Matching a wanted maximum zone-centre phonon frequency without LO shift within crystals that contain beryllium

The task is to find which of 14 crystals that contain beryllium reaches a maximum zone-centre phonon frequency without LO shift of 599 cm⁻¹ ±9 cm⁻¹. Candidates are run one by one with MACE-MPA-0+D3(BJ) in MACE 0.3.16. Each candidate's volume per atom, from earlier calculations:

\begin{tabular}{lr}
\hline
candidate & volume per atom (Å³) \\
\hline
BeCd2HgTe4 (Pmm2) & 31.51 \\
Be4CdTe4S (Imm2) & 22.54 \\
Mg3BeO4 (P3m1) & 10.79 \\
MgBeHg2S4 (P3m1) & 21.96 \\
Mg3Zn2Be3S8 (C2/m) & 16.37 \\
BeCdSeS (P3m1) & 20.98 \\
BeSnS2 (Cm) & 19.87 \\
Zn3BeCd4S8 (Pm) & 21.38 \\
MgBeCd2Te4 (Cm) & 30.98 \\
BeBr2 (Ibam) & 26.84 \\
Zn2Be3Cd2Se7 (R3m) & 21.68 \\
Zn2Be3Cd2S7 (R3m) & 18.44 \\
Zn3Be2Se2S3 (R3m) & 18.57 \\
Zn3BeCd4Se8 (Pm) & 24.82 \\
\hline
\end{tabular}

For crystals that contain beryllium, previous calculations show volume per atom and maximum zone-centre phonon frequency without LO shift mostly moving in opposite directions: a larger volume per atom, a lower maximum zone-centre phonon frequency without LO shift. The choice follows from that.

MgBeHg2S4 goes first and gives a maximum zone-centre phonon frequency without LO shift of 580 cm⁻¹. Fell short. Next, BeCdSeS, whose volume per atom is smaller at 20.98 Å³, gives 540 cm⁻¹. BeCdSeS breaks the rule of thumb and moves away from the target. The volume per atom isn't everything. As the value fell short of the target, Zn3Be2Se2S3, whose volume per atom is smaller at 18.57 Å³, was calculated next and gave 550 cm⁻¹. Too low. A smaller volume per atom should help, so the next candidate is Mg3Zn2Be3S8, with a volume per atom of 16.37 Å³. It gives 679 cm⁻¹. A linear estimate from the last two points gives a volume per atom of about 17.73 Å³. Zn2Be3Cd2S7 (18.44 Å³) is nearest and gives 605 cm⁻¹. That is the one, so no further candidates need to be checked.